Question: at which biaxial strain in the (0001) plane does the density of Na3I2Br (P-3m1) reach 3.559 g/cm³, within 0.007 g/cm³? Calculations with PBEsol in GPAW are used to find out. Runs can be done only at 0, +1, +2 and +3 %.

Starting at 0 %, the calculation gives 3.651 g/cm³. Current value too high. As stretching a crystal usually lowers its density, +1 % is the setting to try now. It gives 3.614 g/cm³. Continuing past the last setting, +2 % is tried and yields 3.577 g/cm³. Not yet at the target, though the trend is right. At +3 % the result is 3.543 g/cm³. Between +2 % and +3 % the result passes 3.559 g/cm³, yet both miss the tolerance. There is no setting in between. Best available: +3 %, giving 3.543 g/cm³. By a straight line between the two, the target would be reached at roughly +2.5 %.